The aim is a lattice parameter a of 7.109 Å for Al2SbAs (R3m), within 0.007 Å, and the setting to vary is the share of As replaced by P. Each run is a PBEsol calculation in VASP 6.6.1. Keep in mind that the only settings I am able to compute are 0, 33.3, 66.7 and 100 %.

To start, I take 66.7 % and get 7.157 Å.

Too high, then. I do not yet know which way to move, so I try 33.3 %, which gives 7.205 Å.

That moved away from the target. The next run is therefore at 100 %, on the other side, and gives 7.110 Å.

At 100 %, with 7.110 Å, the target of 7.109 Å is met after three runs.

Here I summarise all of the runs above, keeping the order in which I made them.

| share replaced (%) | a (Å) |
|---|---|
| 66.7 | 7.157 |
| 33.3 | 7.205 |
| 100 | 7.110 |